## A crystal with a chosen formation energy, picked from crystals that contain aluminium

Target: a formation energy of -0.198 eV/atom, within 0.030 eV/atom. Candidates: 9 crystals that contain aluminium. Each is calculated in turn with PBE in the unnamed code.

From earlier calculations, the candidates have the following values of volume per atom.

```
candidate           volume per atom (Å³)
AlGaBi2 (Cm)                       33.43
ScAl2In3N6 (P31m)                  13.86
AlN (wurtzite)                     10.65
Y2Al3BN6 (Cm)                      12.44
GaAlP2 (R3m)                       20.89
ScAlGa2In4N8 (C2)                  13.96
Al3B3AsN5 (Amm2)                   11.87
Cr4AlCuTe8 (F-43m)                 26.29
AlGa2As2N (P3m1)                   19.00
```

The choice follows a trend seen in earlier results for crystals that contain aluminium. There, a larger volume per atom mostly means a higher formation energy.

1. AlN is calculated first. It gives -1.373 eV/atom.
2. Too low, so the search moves to a larger volume per atom. AlGaBi2 has 33.43 Å³ and gives 0.053 eV/atom.
3. Too high. Next is a crystal with a smaller volume per atom, Cr4AlCuTe8 at 26.29 Å³. Result: -0.232 eV/atom.

The search ended without a match after three runs. The results so far and the search rule place the wanted volume per atom between 26.29 Å³ and 33.43 Å³. None of the untried candidates falls in that range. The closest result was that of Cr4AlCuTe8, with -0.232 eV/atom.